## Finding the pressure that gives AlGa3 (I4/mmm) a chosen volume per atom

This section looks for the pressure at which AlGa3 (I4/mmm) has a volume per atom of 15.002 Å³. A deviation of 0.200 Å³ is allowed. The calculations use PET-OMat-S in UPET 0.3.1. Runs are possible only at the following settings: 0, 4, 8 and 16 GPa.

The first run, at 0 GPa, gives 18.235 Å³. So far the result is too high. Since pressure lowers the volume per atom, the next setting should be 8 GPa. The run with 8 GPa gives 16.202 Å³. A straight line through the last two runs reaches the target at about 12.7 GPa. The nearest available setting is 16 GPa. It gives 14.953 Å³. The target of 15.002 Å³ is met within the tolerance. The search took three runs.